Calculations with CHGNet 0.3.0+D3(BJ), carried out in the chgnet package, are used to find the biaxial strain in the (0001) plane at which SnSeS (P3m1) has a density of 5.408 g/cm³, to within 0.010 g/cm³. At settings other than -2.4, -1.2, 0 and +1.2 %, no runs could be done.

At +1.2 %, the first calculation yields 5.383 g/cm³. The current result is too low, and stretching a crystal usually lowers its density. This fixes the side on which the next setting is chosen. At -1.2 % the calculation gives 5.477 g/cm³. A linear estimate from the last two results places the target near +0.6 %. The run is made at 0 %, the closest available setting, and yields 5.432 g/cm³. Of the two neighbouring settings 0 % and +1.2 %, whose results bracket the target of 5.408 g/cm³, neither lies within the tolerance. The best available value is 5.432 g/cm³, obtained at 0 %. A linear interpolation places the target at about +0.6 %.